Task: find the strain along [001] under uniaxial stress at which W2TeO9 (Cmmm) has a density of 6.085 g/cm³, within 0.010 g/cm³. The runs use PBEsol in VASP 6.6.1. The choice of setting is limited to -3.6, -2.4, -1.2 and 0 %.

The first run is at -1.2 %. It gives 6.013 g/cm³. The result is too low. Recall that stretching a crystal usually lowers its density. We therefore try -3.6 % and get 6.145 g/cm³. The last two runs give a straight line. It reaches the target at about -2.5 %. We run at -2.4 %, the nearest setting, and get 6.078 g/cm³. This meets the target 6.085 g/cm³. No further runs are needed.